# Tuning of the mean nearest-neighbour distance of FeCoNi2 (Cmmm) by biaxial strain in the (010) plane

At which biaxial strain in the (010) plane does the mean nearest-neighbour distance of FeCoNi2 (Cmmm) come to 2.452 Å, within 0.002 Å? This is answered by PBEsol calculations carried out in VASP. Only -0.5, 0, +0.5 and +1 % are supported as settings for new runs.

The first run, at 0 %, gives 2.441 Å.

It is known that stretching a crystal usually moves its atoms apart. With the current value too low, +1 % was therefore chosen next, and 2.465 Å was obtained.

A linear estimate from the last two runs puts the target near +0.46 %. At +0.5 %, the closest setting available, 2.453 Å is obtained.

This result lies within the tolerance of the target value, so no further runs were made.